# Finding the right pressure for a chosen longitudinal speed of sound in AlRu (CsCl type)

For AlRu (CsCl type), the aim is a longitudinal speed of sound of 6.88 km/s, within 0.03 km/s. The question is what pressure gets there, and PBEsol calculations in Quantum ESPRESSO 7.5 answer it. Not every setting is open to calculation. Runs can be carried out at 0, 3, 6 and 12 GPa only.

The search opens at 0 GPa, with a result of 6.83 km/s. A shortfall at the very edge of the range tells us where not to look. The search therefore continues on the one remaining side with 3 GPa, which returns 6.96 km/s. The search ends without a match. The settings 0 GPa and 3 GPa are neighbours, and the target of 6.88 km/s lies between their results, yet neither comes within the tolerance. The closer of the two is 0 GPa, with 6.83 km/s, and a straight line between the two results reaches the target at about 1.2 GPa.